Mean nearest-neighbour distance across crystals that contain sodium: locating a target value

The question is which of 11 crystals that contain sodium has a mean nearest-neighbour distance of 2.22 Å, within 0.04 Å. The mean nearest-neighbour distance is calculated with PBE in Quantum ESPRESSO, one candidate at a time. The search can draw on the mean atomic mass, which is known for every candidate:

```
candidate         mean atomic mass (u)
Na5In3O4 (Cmmm)                  43.62
NaLiNi2O4 (C2/m)                 26.41
NaLiNbO2 (P3m1)                  30.97
NaLi3I4 (Pm-3m)                  68.93
NaBiS2 (P4/mmm)                  74.02
Na2CdPb (F-43m)                  91.40
NaAlO2 (Fd-3m)                   20.49
Na3TiF8 (Cmcm)                   22.40
NaFe2O3 (P-3m1)                  30.45
NaLaAsI (P4/mmm)                 90.93
Na3NbO8 (I-42m)                  24.16
```

Among crystals that contain sodium, a higher mean atomic mass mostly goes with a larger mean nearest-neighbour distance, according to earlier results. The search uses this trend to pick the next candidate.

The search opens with Na2CdPb, at 3.26 Å.

The next candidate, NaLiNbO2, has a lower mean atomic mass of 30.97 u, chosen because the last result was too high. Its result is 2.12 Å.

The next candidate, Na5In3O4, has a higher mean atomic mass of 43.62 u, chosen because the last result was too low. Its result is 2.28 Å.

After three runs, the search stops short of its aim. The accumulated results and the guiding rule place the mean atomic mass of the wanted crystal between 30.97 u and 43.62 u. None of the remaining candidates lies in that interval, and the nearest value obtained was 2.28 Å, for Na5In3O4.